Which of the chlorine-doped crystals has the substitution energy we want?

Among 8 chlorine-doped crystals, which one has a substitution energy of 4.459 eV, within 0.100 eV? I find out with r2SCAN calculations in the unnamed code, one crystal at a time.

Here is the distance to the site's neighbours of each candidate, as known from previous calculations.

```
candidate,crystal structure,defect,mean distance to neighbours (Å)
ZnAg2GeSe4,I-4,"Cl-doped, cell of 32 atoms",2.71
Si,Cmcm,"Cl-doped, cell of 60 atoms",2.91
Ag2HgSnSe2S2,C2,"Cl-doped, cell of 32 atoms",3.03
La2SeS,P4/mmm,"Cl-doped, cell of 32 atoms",3.12
NbAlO4,Pbcn,"Cl-doped, cell of 48 atoms",2.37
CoSbS,P2_13,"Cl-doped, cell of 48 atoms",2.48
ZnGa2S4,I-4,"Cl-doped, cell of 35 atoms",2.54
WC,Immm,"Cl-doped, −1.5% biaxial strain in the (110) plane, cell of 32 atoms",2.49
```

For chlorine-doped crystals, a larger distance to the site's neighbours has mostly gone with a lower substitution energy in earlier results, and this guides my choice. I begin the search with Cl-doped Si and obtain 2.037 eV. Too low. The next candidate should have a smaller distance to the site's neighbours, so I pick Cl-doped WC (2.49 Å), which gives 2.844 eV. The result is below the target. I therefore choose Cl-doped NbAlO4, with a smaller distance to the site's neighbours of 2.37 Å, and get 4.503 eV. This is the crystal I was after, which ends the search.